Finding the biaxial strain in the (001) plane that gives Co2NiCu3Ir2 (P1) a chosen volume per atom

For Co2NiCu3Ir2 (P1), we look for the biaxial strain in the (001) plane at which the volume per atom equals 12.588 Å³ within 0.030 Å³. Each run uses PBE in the unnamed code. We can run the calculation only at -0.8, 0, +0.8 and +1.6 %.

We start the search at +0.8 %, which gives 12.534 Å³. So far the value is too low. Given that stretching a crystal usually gives it more volume, the search turns to +1.6 %, where the calculation yields 12.664 Å³. The settings +0.8 % and +1.6 % are neighbours, and the target 12.588 Å³ lies between their results, yet neither result falls within the tolerance. The closer of the two is +0.8 %, with 12.534 Å³. A straight line between the two results reaches the target at about +1.13 %.